Calculations with r2SCAN, run in VASP 6.6.1, are made one candidate at a time to find which of 10 crystals of space group I-4 reaches a minimum direct gap of 1.268 eV, within 0.100 eV.

Below, the mean nearest-neighbour distance of each candidate is given as found in earlier calculations.

```
candidate   mean nearest-neighbour distance (Å)
Cd2SiGeAs4                               2.4475
InCu2BSe4                                2.2407
NaLaW2O8                                 1.9142
BeTeO4                                   1.6566
GaInAg2S4                                2.3792
GeCS4                                    1.9044
SiSnPb2P4                                2.4531
AlInAg2Te4                               2.6992
CdCu2GeSe4                               2.4377
CsLiTeO4                                 2.0190
```

For crystals of space group I-4, earlier results suggest that the mean nearest-neighbour distance and the minimum direct gap tend to move in opposite directions. Candidates with a larger mean nearest-neighbour distance are therefore expected to have a smaller minimum direct gap.

The first candidate is BeTeO4, and its minimum direct gap comes out as 3.748 eV.

Too high. A larger mean nearest-neighbour distance should help, so InCu2BSe4 (2.2407 Å) comes next and yields 0.973 eV.

The result lies below the target. The next candidate therefore has a smaller mean nearest-neighbour distance: CsLiTeO4, at 2.0190 Å, which gives 3.687 eV.

The search ends here without a match. From the results so far and the rule that guided the search, the wanted crystal should have a mean nearest-neighbour distance between 2.0190 Å and 2.2407 Å, but none of the untried candidates falls in that range. The closest result came from InCu2BSe4, at 0.973 eV.